Setting the share of P replaced by As to reach a wanted refractive index for P3N5 (Imm2)

Here is a search problem. For P3N5 (Imm2), at which share of P replaced by As does the refractive index come to 2.37 within 0.02? The runs use PBEsol in VASP. Only the settings 0, 33.3, 66.7 and 100 % are open to us, so we work with these.

As a starting point we take 66.7 %, which gives 2.53. Since the result is too high and one point says nothing about the trend, we also try 0 %. This gives 2.31. The last two runs define a straight line that meets the target at around 18 %. At 33.3 %, the closest setting, we get 2.38. The result falls within the tolerance, so the search is finished after three runs.